# On the pressure required for a given change in volume per atom of HfWMo2N4 (P2/m)

At what pressure does the change in volume per atom of HfWMo2N4 (P2/m) reach -0.6 %, to within 0.1 %? This question is addressed here by calculations with PBE in VASP. The set of settings at which calculations were possible is limited to 2, 4, 6 and 8 GPa.

The first calculation, at 8 GPa, gives -2.3 %. A value that is too low at an extreme setting leaves only one direction open. Accordingly, 6 GPa was examined next, and it gave -1.8 %.

A straight line through the last two results reaches the target at about 1.2 GPa. The nearest available setting is 2 GPa, which gives -0.6 %. This lies within the tolerance around the target of -0.6 %, and the search ends after three runs.